Question: which of 12 crystals that contain gallium has a minimum direct gap of 1.302 eV, within 0.070 eV? We calculate the minimum direct gap with r2SCAN in GPAW, one candidate at a time. The geometries come from an earlier relaxation with PBE+D3(BJ), not from the method used for the values. The table lists the known mean atomic mass of each candidate.

| candidate | structure | mean atomic mass (u) |
|---|---|---|
| Al3Ga5S8 | P3m1 | 42.9 |
| Ga4SeS3 | P3m1 | 56.8 |
| GaAuBr4 | C2/m | 97.7 |
| GaSe | P-6m2 | 74.3 |
| GaS | P-6m2 | 50.9 |
| GaTe | R3m | 98.7 |
| Ga2PBr | R3m | 62.6 |
| GaS | P6_3/mmc | 50.9 |
| LiGaNCl | R3m | 31.5 |
| GaInSeS | P-3m1 | 73.9 |
| LiGaBr4 | Cmmm | 66.0 |
| GaCuBr2Cl2 | Cm | 60.7 |

Earlier results for crystals that contain gallium show that those with a higher mean atomic mass mostly have a smaller minimum direct gap. That guides the choice here.

1. GaTe first. Its minimum direct gap is 0.900 eV.
2. Since that is too low, we pick a crystal with a lower mean atomic mass, namely GaSe at 74.3 u. It gives 1.291 eV.

That matches the target of 1.302 eV, so this crystal is the one, found after two runs.